### How we set the volume per atom of MgCu4Sn (F-43m) by changing the pressure

We wanted to find the pressure at which MgCu4Sn (F-43m) had a volume per atom of 13.39 Å³, give or take 0.07 Å³. For that we ran PBEsol in SIESTA. Only the settings 0, 4, 8 and 16 GPa are admissible for the calculations.

The first run, at 0 GPa, gave 14.13 Å³. Since pressure lowers the volume per atom, and our value was too high, we went to 8 GPa next. It came out at 13.35 Å³. This result was close enough to the target of 13.39 Å³, and the search ended after two runs.